**Searching films with (110) faces that contain nitrogen for a given minimum direct gap**

Target: a minimum direct gap of 1.71 eV, give or take 0.09 eV. Candidates: 16 films with (110) faces that contain nitrogen. Method: PBE in VASP, one crystal per run. For every candidate, the mean nearest-neighbour distance is available from earlier calculations. They are listed below.

```
candidate        crystal structure                     film  mean nearest-neighbour distance (Å)
YN(110)                  rock salt                    3.5 Å                                2.160
NbNO(110)                   I4_1md                    5.6 Å                                1.886
LiPN2(110)                   I-42d                    8.1 Å                                1.714
LiNO2(110)                    Imm2                   13.9 Å                                1.504
GaN(110)               zinc blende                    4.8 Å                                1.892
YSc2GaN4(110)                    –  10 Å, Ga at the surface                                2.166
In3P2N(110)                      –   13 Å, N at the surface                                2.380
YScInN3(110)                     –   10 Å, Y at the surface                                2.258
MgHfN2(110)                  I-42d                    5.1 Å                                2.004
Sc4AlN5(110)                I4/mmm                    8.9 Å                                2.122
LiCuSi4N6(110)                   –   9 Å, Cu at the surface                                1.746
Sc3In2N5(110)               I4/mmm                    6.9 Å                                2.229
Al2Ga2PN3(110)                Fmm2                    9.5 Å                                1.935
Sc2Al2InN5(110)               C2/m                    5.9 Å                                1.930
Ga3B2N5(110)                     –    8 Å, B at the surface                                1.721
Al2Ga3N5(110)                    –   8 Å, Al at the surface                                1.888
```

Among films with (110) faces that contain nitrogen, a larger mean nearest-neighbour distance has mostly gone with a smaller minimum direct gap in earlier results, so the search uses that. First candidate: YScInN3(110). Its minimum direct gap comes out at 0.72 eV. The value falls short. A smaller mean nearest-neighbour distance should help, so MgHfN2(110), at 2.004 Å. It gives 1.18 eV. The last two results, on a straight line, point to a mean nearest-neighbour distance of about 1.711 Å. LiPN2(110) is closest with 1.714 Å and gives 2.90 eV. Join the last two results with a straight line and the target falls at a mean nearest-neighbour distance near 1.915 Å. We take Sc2Al2InN5(110), with 1.930 Å, and get 0.61 eV. A linear estimate puts the required mean nearest-neighbour distance at about 1.826 Å. Among the remaining crystals NbNO(110), at 1.886 Å, is nearest. Its result is 1.90 eV. Since that is too high, we pick a crystal with a larger mean nearest-neighbour distance, namely GaN(110) at 1.892 Å. It gives 1.70 eV. That settles it. This crystal is the one looked for.